Here the target is a change in volume per atom of -4.4 % for Pt3Sn (Cu3Au type), within 0.2 %, and the quantity we vary is the pressure. Calculations are done with SCAN in VASP. Keep in mind that calculations are available only at 3, 6, 9 and 12 GPa, so the answer has to be one of these settings.

We start at 6 GPa and obtain -2.3 %. This is too high, and one run does not tell us which way to go. A second run at 3 GPa gives -1.2 %. The linear estimate through the last two runs is about 11.7 GPa. At 12 GPa, the nearest setting available, the result is -4.3 %. The result lies within the tolerance, and we are done.